Search over biaxial strain in the (11-20) plane for a target density of LiO (P6_3/mmc)

The aim was to find the biaxial strain in the (11-20) plane at which the density of LiO (P6_3/mmc) reached 2.225 g/cm³, within 0.005 g/cm³. This was determined by calculations with BEEF-vdW in VASP. Runs were possible only at the following settings: -1, 0, +1 and +2 %.

The first run, at 0 %, gave 2.299 g/cm³. The current value was too high, and because stretching a crystal usually lowers its density, the search turned to the side this implied. At +1 % the result was 2.263 g/cm³.

A straight line through the last two results reached the target at about +2.1 %. The nearest available setting was +2 %, which gave 2.227 g/cm³. This value satisfied the tolerance set for the target, and the search finished after three runs in total.

The runs described above are listed below in the order in which they were made.

| strain (%) | density (g/cm³) |
|---|---|
| 0 | 2.299 |
| 1 | 2.263 |
| 2 | 2.227 |